### The formation energy across crystals that contain lithium: a search for one value

Using MACE-MPA-0 in MACE, we calculate the formation energy of 8 crystals that contain lithium one at a time until one reaches −0.7396 eV/atom, within 0.0900 eV/atom.

The next table collects the mean nearest-neighbour distance for each candidate, as found in earlier calculations.

| candidate | structure | mean nearest-neighbour distance (Å) |
|---|---|---|
| LiNi3Cu3Sn | Amm2 | 2.54 |
| Li3SbS4 | I-42m | 2.40 |
| NaLiB2O4 | I-4 | 1.67 |
| LiMgH2 | P4/mmm | 2.03 |
| Li2TaNbO6 | Cm | 1.93 |
| Li2Mg2CO | R3m | 2.18 |
| Li3TlTe3 | Pm-3m | 3.03 |
| Li2TaSbO6 | R3 | 1.99 |

Earlier results for crystals that contain lithium show that those with a larger mean nearest-neighbour distance mostly have a higher formation energy. We use this to guide the choice.

First we calculate LiNi3Cu3Sn, which gives a formation energy of −0.0595 eV/atom. We need a lower value, so we choose Li2Mg2CO, with a smaller mean nearest-neighbour distance of 2.18 Å. Its result is −0.7239 eV/atom. The result lies within the tolerance of the target, which makes this the crystal we seek.